This section searches 12 crystals that contain niobium for a crystal with a density of 9.955 g/cm³, allowing a deviation of 0.300 g/cm³. Calculations with r2SCAN in GPAW are carried out for one candidate after another.

The mean atomic mass of each candidate is already known and is listed in the table below.

```
candidate           mean atomic mass (u)
NbWC2 (Pmm2)                       75.19
TaNbSb2 (Cm)                      129.34
TaNbMo2As8 (Cm)                    88.76
NbVSiC (R3m)                       45.99
Nb2NiPt (P2/m)                    109.90
TiNbWSi6 (P2)                      54.79
Ta3NbRu4 (Pmmm)                   130.00
Nb3Ga2W3 (R32)                    121.21
Ta2NbVC4 (Pmm2)                    69.22
TaNbAs2 (Cm)                      105.92
Ba2NbInO6 (P4/mmm)                 57.84
Rb2NbVO6 (Fm-3m)                   41.08
```

Earlier results for crystals that contain niobium show that those with a higher mean atomic mass mostly have a higher density. This guides the choice of candidates.

For the first candidate, Ta3NbRu4, the calculated density is 13.587 g/cm³. The value exceeds the target. The next choice is TaNbMo2As8, which has a lower mean atomic mass of 88.76 u, and the calculation gives 8.388 g/cm³. A linear estimate from the last two results suggests a mean atomic mass of roughly 101.19 u. The closest remaining candidate is TaNbAs2 (105.92 u), which yields 10.055 g/cm³. This is close enough to the target of 9.955 g/cm³, and the search among the crystals ends here.